Search over share of Mo replaced by Au for a target lattice parameter a in Mo (bcc)

At what share of Mo replaced by Au does the lattice parameter a of Mo (bcc) come to 3.178 Å, within 0.004 Å? To answer this, we carried out LDA calculations with Quantum ESPRESSO 7.5. Runs could be performed only at 0, 25, 50, 75 and 100 %.

Starting at 25 %, we obtain 3.143 Å. This falls short of the target. A second run, at 50 %, is needed to see which way the value moves, and it gives 3.171 Å. The last step went in the right direction but not far enough, so the next run goes further, to 100 %. It gives 3.213 Å. Since the target falls between the values at 50 % and 100 %, we chose 75 %, which lies between them. This gives 3.191 Å. None of the settings reaches the target of 3.178 Å within the tolerance. It lies between the results for the neighbours 50 % and 75 %. Of these, 50 % is closer, giving 3.171 Å, and a straight line between the two results reaches the target at about 59 %.